Crystals of space group P4/mmm: picking a crystal by its elastic constant C33

Find one of 10 crystals of space group P4/mmm whose elastic constant C33 is 500 GPa, within 20 GPa. You compute the candidates one after another using PET-MAD-S 1.6 in UPET. Earlier calculations give the volume per atom for every candidate. We collect these values in the following table.

| candidate | volume per atom (Å³) |
|---|---|
| HfTiC2 | 11.4 |
| LaSc2S4I | 31.0 |
| NaSc2AgTe2Se2 | 24.2 |
| K4Cd2CS2 | 26.9 |
| CsCd4AsN2 | 22.4 |
| ZrNbN2 | 11.5 |
| Cs2GeSnBr6 | 36.9 |
| Cs2IBr | 44.6 |
| Y2PCl3 | 27.1 |
| Sr6GeSN2 | 26.4 |

Earlier results for crystals of space group P4/mmm show that a larger volume per atom mostly goes with a lower elastic constant C33. We use this to choose the next candidate.

The search begins with NaSc2AgTe2Se2. The calculation yields an elastic constant C33 of 149 GPa. Too low, so you choose HfTiC2, whose volume per atom is smaller at 11.4 Å³. The calculation gives 490 GPa. The value is close enough to 500 GPa, so this crystal is the answer.